### Locating, among crystals that contain antimony, a crystal of given volume per atom

The question here is which of 12 crystals that contain antimony has a volume per atom of 23.67 Å³, to within 0.70 Å³. I calculated the volume per atom of the candidates one after another with PBEsol, using VASP. The mean atomic mass of each candidate is already known and is listed in the table below.

```
candidate       structure  mean atomic mass (u)
InCdSbTe              R3m                   119
BiSbTe3              Immm                   143
Sr2CuSbO6           Fm-3m                    46
Pt2SbN3              P2_1                    92
B2SbP                P3m1                    44
Li4Ag2BiSb         P4/nmm                    72
La2CuIrSb4          P-4m2                   128
AlIn2Sb3           C222_1                   104
K3Bi2SbO9          P4/mmm                    53
In2SbF             P4/nmm                    93
MnAuSb       half-Heusler                   125
Ga3InSb2AsP            Cm                    84
```

The choice of candidates was guided by earlier results for crystals that contain antimony, in which a higher mean atomic mass was mostly accompanied by a larger volume per atom.

I began with Sr2CuSbO6 and found a volume per atom of 12.23 Å³.

With the result too low, I selected In2SbF, which has a higher mean atomic mass of 93 u. It yielded 23.93 Å³.

The crystal thus meets the criterion, and the search was complete after two runs.